We want to find the thickness of a film with (0001) faces at which GeO2 (P3_221) has an ionisation energy of 8.44 eV, give or take 0.01 eV. To do so, we run calculations with r2SCAN in VASP. Only the following settings can be computed: 5.7, 7.6, 9.5 and 11.4 Å.

Starting at 7.6 Å, the calculation returns 8.60 eV. The value is above the target, but from one run we cannot yet tell which way the setting should change. A second run at 5.7 Å gives 8.45 eV. The target of 8.44 eV has now been reached closely enough, and the search finishes after two runs.